This section identifies which of 9 crystals of the CsCl type has a lattice parameter a of 3.097 Å, within 0.010 Å. The lattice parameter a is calculated for one candidate at a time with RPBE in VASP 6.6.1. The table below lists the candidates together with their known mean atomic mass.

<table>
<tr><th>candidate</th><th>mean atomic mass (u)</th></tr>
<tr><td>AlPd</td><td>66.70</td></tr>
<tr><td>YZn</td><td>77.14</td></tr>
<tr><td>AlRh</td><td>64.95</td></tr>
<tr><td>AlIr</td><td>109.60</td></tr>
<tr><td>NiSi</td><td>43.39</td></tr>
<tr><td>GaNi</td><td>64.21</td></tr>
<tr><td>PtSi</td><td>111.58</td></tr>
<tr><td>AlCo</td><td>42.96</td></tr>
<tr><td>CoB</td><td>34.87</td></tr>
</table>

Earlier results for crystals of the CsCl type show that those with a higher mean atomic mass mostly have a larger lattice parameter a. This trend guides the choice of candidates.

For the first candidate, AlIr, the calculation gives 3.031 Å.

As the result falls short of the target, the next candidate has a higher mean atomic mass. This is PtSi, at 111.58 u, which gives 3.091 Å.

The result matches the target of 3.097 Å within the tolerance, so this is the crystal that was looked for.